### Finding the pressure that gives In2Ag2Si (Cm) a chosen density

For In2Ag2Si (Cm), I searched for the pressure that gives a density of 8.9 g/cm³ within 0.1 g/cm³, using calculations with PET-MAD-S 1.6 in UPET. Runs were possible only at 0, 4, 8 and 16 GPa, so I had to choose from these values.

I started at 0 GPa and got 7.9 g/cm³. Because pressure raises the density, and my value was too low, I tried 4 GPa next and obtained 8.5 g/cm³. A linear estimate from the last two runs put the target at about 6.7 GPa. I could not use that value exactly, so I ran 8 GPa instead and obtained 8.8 g/cm³. Because this result is within the tolerance of the target, I did not need any further runs.

All of the runs from this section are summarised below in the order they were made.

```
pressure (GPa)	density (g/cm³)
0	7.9
4	8.5
8	8.8
```